Locating a target in-plane stress for AlGa3In2Sb6 (Pmm2) by scanning the biaxial strain in the (100) plane

The target is an in-plane stress of 1.0 GPa (within 0.2 GPa) for AlGa3In2Sb6 (Pmm2). Calculations with PET-MAD-S 1.6 in UPET locate the required biaxial strain in the (100) plane. We considered exclusively the values -2.4, -1.2, +1.2 and +2.4 %.

Initially, at −1.2 %, the value is −1.2 GPa. The value so far is too low. Since more stretching needs more tensile stress, the next run uses +2.4 % and gives 2.2 GPa. The linear estimate from the last two runs is about +1.1 %. At +1.2 %, nearest to it, the result is 1.1 GPa. Agreement with the target of 1.0 GPa is within the tolerance, which concludes the search after three runs.